Using PBE in the unnamed plane-wave code, we calculate the volume per atom of 13 crystals that contain titanium, one at a time, until we find one at 16.43 Å³ within 0.60 Å³.

The table below lists the mean atomic mass of each candidate, which is already known.

```
candidate           mean atomic mass (u)
Ti3W (I4/mmm)                      81.86
Ti2Si3 (R-3m)                      36.00
TiGa3Se2 (P4/mmm)                  69.16
TiAl3 (P4mm)                       32.20
Zr3TiC4 (P4/mmm)                   46.20
TiS2 (P6_3/mmc)                    37.33
TiB2 (P4/mmm)                      23.16
Mg3TiN3 (P6_3/mmc)                 23.26
Ti5WN6 (P-3m1)                     42.27
Ti2S (R3m)                         42.60
Ti2SiGe2 (P6/mmm)                  53.82
TiB4 (Pmmm)                        18.22
Ti2Os (I4_1/amd)                   95.32
```

When choosing among crystals that contain titanium, it helps that a higher mean atomic mass has mostly gone with a larger volume per atom in earlier results for such crystals. We let this guide the search.

Our first calculation is for Ti2Si3, with a result of 15.39 Å³.

That is too low, so next we take a crystal with a higher mean atomic mass: Ti5WN6, whose mean atomic mass is 42.27 u. It gives 9.68 Å³.

Here the rule of thumb did not hold, since Ti5WN6 moved the result away from the target. The mean atomic mass is only part of the picture, and the search continues. We are too low, which points to a crystal with a higher mean atomic mass. With 69.16 u, TiGa3Se2 fits, and it gives 24.54 Å³.

Drawing a straight line through the last two results, we expect the target near a mean atomic mass of 54.48 u. The closest remaining candidate is Ti2SiGe2, at 53.82 u, which gives 25.21 Å³.

With Ti2SiGe2 we ended up further from the target, contrary to the rule of thumb. Clearly mean atomic mass does not decide everything, and we continue. We are too high, which points to a crystal with a lower mean atomic mass. With 42.60 u, Ti2S fits, and it gives 16.07 Å³.

This crystal matches the target of 16.43 Å³, so the search ends after five runs.